# Finding the biaxial strain in the (001) plane at which Zr2HfTiO8 (C222) reached a chosen volume per atom

This search looked for the biaxial strain in the (001) plane that gave Zr2HfTiO8 (C222) a volume per atom of 13.703 Å³, within 0.010 Å³. The volume per atom was calculated with r2SCAN, using VASP. For this question, the available settings were 0, +1, +2 and +3 %, and each run used one of these values.

The first setting tried was 0 %, and the result was 13.500 Å³.

At this point the value was too low. From physics, stretching a crystal usually gives it more volume. Following this, +2 % was run next and gave 13.701 Å³. The result was within the tolerance, and the search ended here after two runs.